Matching a target minimum direct gap within crystals of space group P3m1

The task is to find, among 11 crystals of space group P3m1, one with a minimum direct gap of 1.205 eV within 0.100 eV. Each candidate is calculated in turn with SCAN in GPAW. For each candidate, earlier calculations provide the mean nearest-neighbour distance:

| candidate | mean nearest-neighbour distance (Å) |
|---|---|
| Ga2AsP | 2.396 |
| GaBP2 | 2.085 |
| ZrSi3Ge4 | 2.429 |
| CuAsS2 | 2.319 |
| InBN2 | 1.699 |
| AlBN2 | 1.639 |
| LaScO3 | 2.188 |
| Al2AsP | 2.395 |
| ScCuS2 | 2.341 |
| GaBN2 | 1.655 |
| Cd2TeSe | 2.692 |

Earlier results for crystals of space group P3m1 show that those with a larger mean nearest-neighbour distance mostly have a smaller minimum direct gap. This guides the choice of the next candidate.

First comes ScCuS2. Its minimum direct gap is 1.786 eV. The result lies above the target, so Ga2AsP, whose mean nearest-neighbour distance is larger at 2.396 Å, is tried. It gives 1.226 eV. Here the crystal meets the target of 1.205 eV, and no further candidates need checking.